## Setting the band gap of MgZnO2 (C2/m) by strain along [010] under uniaxial stress

Using the unnamed code at the PBEsol level, we searched for the strain along [010] under uniaxial stress giving MgZnO2 (C2/m) a band gap of 1.821 eV, within 0.008 eV. Only 0, +1, +2 and +3 % can be used as settings for the runs.

Starting at 0 %, we obtain 1.975 eV. Starting from an extreme setting gave a value above the target. That leaves only the settings on one side, and +1 % comes next, at 1.922 eV. Drawing a straight line through the last two results suggests about +2.9 %. The nearest setting we can use is +3 %, giving 1.821 eV. That meets the tolerance, and the search finishes after three runs.